We look for an effective hole mass of 0.750 mₑ, within 0.020 mₑ, among 8 crystals of four elements. The effective hole mass is calculated with PBEsol in FLEUR MaX-R8.1, one candidate at a time. The crystal structures were relaxed beforehand with a different method, PBE+D3(BJ).

From earlier calculations, each candidate has a known minimum direct gap. The table collects them.

| candidate | structure | minimum direct gap (eV) |
|---|---|---|
| WMoTe2Se2 | P3m1 | 1.199 |
| WMoSe2S2 | P-6m2 | 0.703 |
| LiAuICl | Pmm2 | 1.185 |
| HfSnSe3S | P3m1 | 0.878 |
| InBiTeSe2 | R3m | 1.089 |
| BiAsTeSe2 | R3m | 0.379 |
| LuTlPI | R3m | 2.261 |
| GaInSeS | R3m | 0.444 |

Earlier results for crystals of four elements show that those with a larger minimum direct gap mostly have a larger effective hole mass. We use this to guide the choice.

We begin with WMoTe2Se2 and get 1.040 mₑ.

We are above the target. So we look for a smaller minimum direct gap. WMoSe2S2, at 0.703 eV, gives 0.746 mₑ.

This is the crystal we were looking for.